## Pressure as a means of setting the lattice parameter a of SrZrFe4 (F-43m)

Calculations with PBE in Quantum ESPRESSO 7.5 are used to locate the pressure at which the lattice parameter a of SrZrFe4 (F-43m) reaches 7.11 Å to within 0.02 Å. Runs are limited to 0, 4, 8, 12 and 16 GPa, and no intermediate settings are available.

The first run, at 4 GPa, gives 7.21 Å. Physically, pressure usually shortens the lattice parameters. As the value so far is too high, the next run was made with 8 GPa, which yields 7.12 Å. With this, the target of 7.11 Å is met within the tolerance, and the search stops here.